**Biaxial strain in the (0001) plane required for a given minimum direct gap in Al2GaInO6 (R3)**

The biaxial strain in the (0001) plane at which Al2GaInO6 (R3) attains a minimum direct gap of 2.95 eV, within 0.02 eV, is sought through calculations with LDA in CP2K. Structural relaxation preceded the calculations and was done with PBE. Values exist only at -1, 0, +1 and +2 %, with no intermediate settings.

Initially, at +1 %, the value is 2.80 eV. The value is too low, and one run does not show which way to go, so −1 % is tried next: 3.10 eV. A linear estimate places the target at about 0.0 %. The run at the nearest setting, 0 %, yields 2.95 eV. The target of 2.95 eV is thus met within the tolerance.